Finding the pressure that gives YScAlN3 (Imm2) the wanted density

Using PBE in CP2K 2026.2, we look for the pressure at which the density of YScAlN3 (Imm2) equals 4.962 g/cm³ to within 0.010 g/cm³. Keep in mind that calculations are available only at 0, 4, 8 and 12 GPa, so the answer has to be one of these settings.

A first run at 0 GPa gives 4.757 g/cm³.

So far the result is too low. Recall that pressure raises the density. Following that, we try 4 GPa next and obtain 4.859 g/cm³.

A straight line through the last two runs reaches the target at about 8.0 GPa. The nearest available setting is 8 GPa, which gives 4.956 g/cm³.

That is within the tolerance, which ends the search after three runs.

To close, the table shows all runs in the order in which they were made.

```
pressure (GPa)  density (g/cm³)
0                         4.757
4                         4.859
8                         4.956
```